### Target formation energy: a search over crystals that contain cadmium

This section looks for a formation energy of −0.42 eV/atom among 10 crystals that contain cadmium, with a tolerance of 0.05 eV/atom. Calculations use PBEsol in VASP and are done one by one. Earlier calculations give the volume per atom for each candidate. These values are listed below.

\begin{tabular}{lrr}
\hline
candidate & structure & volume per atom (Å³) \\
\hline
Zn2Cd2GeSn3O12 & R3 & 11.804 \\
ScInCd3O6 & R3m & 14.679 \\
ZnCd3TeSe2S & Amm2 & 27.207 \\
Na2Cd3Te4 & P-43m & 33.533 \\
Cd2SeS & P6\_3mc & 26.480 \\
SrCdAsCl & Pmm2 & 25.834 \\
CdHgS2 & P3m1 & 25.171 \\
Zn3Cd3Te5Se & Cm & 30.005 \\
Mg3Zn2CdO6 & P1 & 12.501 \\
Al4CdAs4S & R3m & 23.206 \\
\hline
\end{tabular}

Among crystals that contain cadmium, earlier results link a larger volume per atom to a higher formation energy in most cases. We use this to choose.

ZnCd3TeSe2S is calculated first. The formation energy is −0.48 eV/atom. Too low. Next is Zn3Cd3Te5Se, whose volume per atom is larger at 30.005 Å³. The result is −0.39 eV/atom. That is within the tolerance, so this crystal is the one sought. The search took two runs.